Selecting a crystal with a target density from crystals of space group R-3m

We searched 13 crystals of space group R-3m for a crystal whose density equals 3.53 g/cm³ to within 0.10 g/cm³, calculating one candidate at a time with PBE in the unnamed plane-wave code. The mean atomic mass was already known for every candidate and is listed below.

```
candidate  mean atomic mass (u)
Zr2WGe2                   102.3
P3O2                       25.0
ZrH5                       16.0
GeSb2Te4                  118.1
In2TeBr4                   96.7
Nb2SnTe3                  114.6
Na2BrF                     36.2
B3N2                       12.1
Cu2BrCl                    60.6
GdO4                       44.2
LiMg6Mo                    31.1
Ga2S                       57.2
Ga3O2                      48.2
```

Candidates were selected using the trend found earlier for crystals of space group R-3m: a higher mean atomic mass mostly came with a higher density. The search began with GdO4, which gave 6.56 g/cm³. The result was too high, so a crystal with a lower mean atomic mass was chosen next: B3N2, with a mean atomic mass of 12.1 u. It gave 3.52 g/cm³. With this result, the crystal that was looked for had been found.